We want the share of S replaced by Se that brings the mean nearest-neighbour distance of Nb2PdS6 (single layer) to 2.5495 Å, to within 0.0070 Å. Calculations with PBE in VASP are used to find it. In this workflow the setting can take the values 0, 16.7, 50, 83.3 and 100 % and nothing in between.

Our first setting is 0 %. The result is 2.4135 Å. With the first result too low and the first setting already at the edge of the range, there is only one direction left to search. Running 16.7 % next gives 2.4275 Å. That step helped but did not reach the target. A run further on, at 50 %, gives 2.4589 Å. We moved in the right direction but are not there yet. Going further, to 83.3 %, gives 2.5153 Å. Still short of the target after a step in the right direction, we go on to 100 %. The result is 2.5468 Å. With 2.5468 Å at 100 %, the target is met, after five runs.